**Crystals that contain nitrogen: picking one by its density**

We search 12 crystals that contain nitrogen for a density of 2.9 g/cm³, within 0.3 g/cm³, calculating one candidate at a time with SevenNet-l3i5 in SevenNet.

The table gives the mean atomic mass of each candidate, which we know from the start:

| candidate | mean atomic mass (u) |
|---|---|
| Pd2NCl (P4_2) | 65.57 |
| MoN (P6_3mc) | 54.98 |
| AlGa2BAs2N2 (Pm) | 44.39 |
| CrW2N3 (P-6m2) | 76.95 |
| ZnSnN2 (Pmn2_1) | 53.03 |
| Hf5N5O2 (C2/m) | 82.87 |
| CrMo3N4 (P-6m2) | 49.48 |
| V2W3C2N3 (Pm) | 71.94 |
| Y4AlGaN6 (Cm) | 44.70 |
| Zr2HfTiN2 (Pm) | 72.80 |
| Ca2TiGeN4 (I-4) | 32.09 |
| MgSiN2 (P3m1) | 20.10 |

For crystals that contain nitrogen, earlier results tell us something useful: when the mean atomic mass is higher, the density is mostly higher too. So we let the mean atomic mass steer the search. The first candidate is Zr2HfTiN2, which gives 7.9 g/cm³. The result is above the target, so we go for a lower mean atomic mass. With AlGa2BAs2N2, at 44.39 u, we get 4.9 g/cm³. If we draw a straight line through the last two points, the target sits near a mean atomic mass of 25.45 u. The closest remaining candidate is MgSiN2, at 20.10 u, and it gives 3.0 g/cm³. That is the one we want, so we stop the search after three runs.